To find which of 9 crystals of space group R3m that contain carbon has a Young's modulus of 48.5 GPa within 9.0 GPa, candidates are calculated singly with PET-MAD-S 1.6 in UPET 0.3.1. Below is the formation energy of each candidate, taken from earlier calculations.

```
candidate	formation energy (eV/atom)
TaSi4C5	-0.204
Si9C	0.188
HfNb4C2N3	-1.129
TiMoSiC	-0.516
ZrMoSiC	-0.457
Si8GeSnC10	-0.094
HfMoSiC	-0.472
HfTa2WC4	-0.620
Ge2Sn3PbC2	0.736
```

Earlier data on crystals of space group R3m that contain carbon show that the Young's modulus is mostly lower where the formation energy is higher. This holds for crystals of space group R3m that contain carbon and directs the search. For HfTa2WC4, the first candidate, the Young's modulus comes out as 376.1 GPa. Since the value is above the target, Ge2Sn3PbC2 is chosen for its higher formation energy of 0.736 eV/atom. Its result is 42.5 GPa. This is the crystal sought. The search took two runs.